**Candidate crystals that contain silicon for a prescribed effective hole mass**

We seek a crystal with an effective hole mass of 0.363 mₑ, within 0.060 mₑ, among 16 crystals that contain silicon. Each candidate is calculated in turn with LAK, using VASP 6.6.1. The atomic positions and cell shapes had been optimised with r2SCAN in advance.

Previous calculations have determined the band gap of all candidates. The table gives these results.

| candidate | structure | band gap (eV) |
|---|---|---|
| SiGe3O8 | P2/m | 3.479 |
| Mg4Si3GeN8 | P1 | 4.783 |
| Si4Ge5Sn | Cm | 0.800 |
| BSi2As | I-42d | 0.608 |
| Si11Sn | Cm | 0.528 |
| HfSi3O8 | Immm | 4.510 |
| Zr3SiO8 | Pmmm | 2.061 |
| ZrSi3O8 | Immm | 3.917 |
| SiGeSn2 | P-4m2 | 0.607 |
| TiSiO4 | I-4m2 | 2.595 |
| HfSi3PbO9 | P-6c2 | 4.103 |
| Si2Ge3Sn | Pmn2_1 | 0.457 |
| SiGeP2O | P2_1 | 1.773 |
| HfSi2GeO8 | Pm | 2.845 |
| Si6SnC7 | R3m | 1.408 |
| TiSi4C5 | R3m | 1.428 |

Among crystals that contain silicon, the band gap and the effective hole mass mostly rise together, according to earlier results. The search uses this relation.

1. TiSiO4 is calculated first. The result is 3.595 mₑ.
2. This result is too high. A crystal with a smaller band gap is taken next. This is Si11Sn, with a band gap of 0.528 eV, and it gives 0.329 mₑ.

This crystal meets the target of 0.363 mₑ within the tolerance. Two runs were needed in total.